The question is which of 10 crystals of space group R3m has an effective electron mass within 0.010 mₑ of 0.305 mₑ. Calculations with mBJ in VASP are made for one candidate after another. The geometries used here come from an earlier relaxation with PBE.

The minimum direct gap of each candidate is known from earlier calculations. The following table lists these values.

| candidate | minimum direct gap (eV) |
|---|---|
| Al2AsP | 2.848 |
| GeSe | 0.668 |
| Cd5SeS4 | 2.065 |
| ZrSnPb2O6 | 3.885 |
| GeTe | 0.797 |
| ZrGe2N4 | 1.760 |
| RbLiTa2O6 | 3.927 |
| HgPbTeSe | 0.932 |
| Be2Cd3S5 | 2.831 |
| Mg4Zn3O7 | 4.007 |

Within crystals of space group R3m, earlier results show a trend. Those whose minimum direct gap is larger mostly have an effective electron mass that is larger. This trend guides which candidate is taken next.

The first calculation is for GeTe. It yields an effective electron mass of 0.166 mₑ. A result that is too low calls for a larger minimum direct gap. The candidate ZrGe2N4 has 1.760 eV. It yields 0.191 mₑ. Being below the target, this calls for a candidate with a larger minimum direct gap. Be2Cd3S5, at 2.831 eV, gives 0.314 mₑ. This crystal is therefore the one that was sought.